My target is a density of 4.0 g/cm³ for Li2Br3 (R-3c), with a tolerance of 0.1 g/cm³. I vary the pressure and calculate each setting with PBEsol in GPAW. I can only run calculations at the following settings: 0, 2, 4, 6 and 8 GPa.

My first calculation was at 6 GPa. The result is 4.4 g/cm³. The value so far was too high. Since pressure raises the density, I moved to 2 GPa, on the side this points to, and obtained 4.0 g/cm³. This is within the tolerance, so I stopped the search after two runs.